### Screening of crystals of four elements by bulk modulus

Among 9 crystals of four elements, a crystal with a bulk modulus of 44.2 GPa is sought, within a tolerance of 4.0 GPa. Each candidate is calculated in turn, with PET-MAD-S 1.6 in UPET.

Earlier calculations provide the volume per atom for every candidate, as given in the following table.

```
candidate            volume per atom (Å³)
Ga3In2As3N2 (C2)                    19.33
NaYTeSe (R3m)                       28.44
Sc3AlGa4P8 (Fmm2)                   22.45
MgCdPb2O6 (R3)                      13.09
Cs2GeSnCl6 (P4/mmm)                 32.05
GaInBiP (P3m1)                      28.75
Cs4Hg2TeS3 (Pm)                     40.18
Cu4BiP3S4 (Pm)                      19.02
Ti2VWSi8 (C222)                     13.30
```

In earlier work on crystals of four elements, crystals with a larger volume per atom have mostly shown a lower bulk modulus. The next candidate is chosen with this in mind.

For Cs2GeSnCl6, the first candidate, the calculation gave 26.3 GPa.

The value lies below the target. The next calculation was for GaInBiP, which has a smaller volume per atom (28.75 Å³), and the result was 44.9 GPa.

The result matches the target of 44.2 GPa, so this is the crystal that was looked for. The search took two runs.